Here we search for the pressure that brings the minimum direct gap of LaTaSi2O8 (I-4m2) to 3.289 eV within 0.004 eV, using PW91 in GPAW 26.7.0. Keep in mind that the structures were not relaxed with the same method: the relaxation was done with PBEsol. Our choice is restricted to 0, 2.5, 5 and 7.5 GPa, because these are the only settings at which a run can be done.

We start at 0 GPa and obtain 3.207 eV. The first run used a setting at one end of the range, and its value came out too low. That leaves only settings on one side, so the next run uses 2.5 GPa, which gives 3.238 eV. A straight line through the last two runs reaches the target at about 6.6 GPa. The nearest setting available is 7.5 GPa, and it gives 3.287 eV. With 3.287 eV at 7.5 GPa, we are within range of 3.289 eV, and the search ends after three runs.